The question is this. At what strain along [100] under uniaxial stress does the volume per atom of PdBrCl (Cc) reach 24.969 Å³, within 0.030 Å³? We answer it with rev-vdW-DF2 calculations in VASP. Only a fixed set of settings is allowed: -2, -1, 0, +1 and +2 %.

We start at 0 %. The result is 25.129 Å³.

The result so far is too high. Physics gives a guide here: stretching a crystal usually gives it more volume. Following it, we choose -1 % and obtain 24.982 Å³.

That lies within the tolerance. The search is complete after two runs.